### Biaxial strain in the (0001) plane as a handle on the mean nearest-neighbour distance of Ni2CuSn (P3m1)

The question here is which biaxial strain in the (0001) plane brings the mean nearest-neighbour distance of Ni2CuSn (P3m1) to 2.54 Å, with a tolerance of 0.01 Å. The runs were done with PBE in the unnamed code. We can run the calculations at -4.5, -3, -1.5 and 0 %, and at no other settings.

Starting at -4.5 %, we get 2.49 Å. Our value is too low. It is known that stretching a crystal usually moves its atoms apart. Following that, we try -1.5 % and obtain 2.54 Å. The result lies within the tolerance, and the search is done after two runs.